The goal is to find the biaxial strain in the (001) plane at which the minimum direct gap of ZnS (zinc blende) comes to 3.22 eV, give or take 0.01 eV. The tool for this is HSE06@PBE, run in GPAW. Before these calculations, the structures had already been relaxed with PBEsol. The calculations could be run only at -1, 0, +1 and +2 %.

A first run at 0 % returns 3.40 eV. So far the value is too high. To learn which way to move, we also run at +2 %. That gives 3.22 eV. It lies within the tolerance of the target. No further run is needed.